Transverse strain of GeTe (R3m) as a function of strain along [1-100] under uniaxial stress

Search over strain along [1-100] under uniaxial stress for GeTe (R3m). Target transverse strain: 0.18 % ± 0.03 %. Method HSE06, program unnamed. We can compute at -1, -0.5, +0.5 and +1 %, and at no setting in between.

Starting at +0.5 %: −0.16 %. Current result: too low. Because a crystal that is stretched in one direction usually shrinks across it, −0.5 % is the setting to try next. The run gives 0.17 %. This result is close enough to 0.18 %, and the search ends.